We want the biaxial strain in the (001) plane at which LaRuSi (P4/nmm) has a mean nearest-neighbour distance of 2.618 Å, give or take 0.001 Å. To find it we run PBEsol calculations with VASP. Keep in mind, though, that runs are possible at -4.5, -3, -1.5 and 0 % and nowhere in between.

The first run is at 0 %, and it comes out at 2.634 Å.

What we have so far is too high. Physics helps here: stretching a crystal usually moves its atoms apart. Following that, the next setting is -3 %, and it gives 2.619 Å. That result is within the tolerance, and the search ends.